Candidates from crystals of space group Cm that contain nitrogen with a target Young's modulus

Candidates: 9 crystals of space group Cm that contain nitrogen. Target: a Young's modulus of 331.61 GPa, within 8.00 GPa. Method PET-MAD-S 1.6+D3(BJ), code UPET 0.3.1, one candidate per run. The formation energy of each candidate is known from previous calculations:

\begin{tabular}{lr}
\hline
candidate & formation energy (eV/atom) \\
\hline
GaB5PN5 & -0.999 \\
Sc3AlIn2N6 & -1.350 \\
YGa4InN6 & -0.791 \\
AlB2PN2 & -0.638 \\
YGaIn2N4 & -0.622 \\
Sc4AlGa2InN8 & -1.377 \\
InB5PN5 & -0.947 \\
AlB5PN5 & -1.026 \\
ScB7N8 & -1.245 \\
\hline
\end{tabular}

For crystals of space group Cm that contain nitrogen, previous results link a higher formation energy to a lower Young's modulus in most cases, which informs the next choice. First calculated: ScB7N8, at 206.20 GPa. The result falls short of the target. Next is a crystal with a lower formation energy, Sc4AlGa2InN8 (−1.377 eV/atom), which gives 328.27 GPa. This is the crystal that was looked for, after two runs.